# Finding a crystal with a chosen effective electron mass among crystals that contain rubidium

We look for a crystal with an effective electron mass of 0.286 mₑ, give or take 0.010 mₑ, among 8 crystals that contain rubidium. Each candidate is calculated in turn with PBEsol+D3 in SIESTA. The crystal structures had been relaxed with r2SCAN before these calculations.

Earlier calculations provide the band gap of every candidate, as summarized in the following table.

```
candidate           band gap (eV)
RbSn2N3O12 (R-3)             2.48
RbKLiInCl6 (F-43m)           2.73
RbSn2Sb3O12 (R-3)            1.78
RbSn2P3O12 (R-3)             3.52
CsRbTl2Cl6 (F-43m)           0.89
RbKInAgCl6 (F-43m)           0.95
RbSn2As3O12 (R-3)            2.52
RbKNaInCl6 (F-43m)           2.98
```

Earlier results suggest a useful rule for crystals that contain rubidium: those with a larger band gap mostly have a larger effective electron mass. The search followed this rule.

1. The search begins with RbKLiInCl6. Its effective electron mass is 0.468 mₑ.
2. The result is above the target. We therefore pick RbSn2N3O12, whose band gap is smaller at 2.48 eV, and obtain 1.089 mₑ.
3. The result for RbSn2N3O12 moved away from the target, against the rule of thumb, so the band gap is not all that counts. We continue the search. Since the value is too high, the next choice is CsRbTl2Cl6, with a smaller band gap of 0.89 eV. Its result is 0.286 mₑ.

Since this crystal meets the target, we stop here.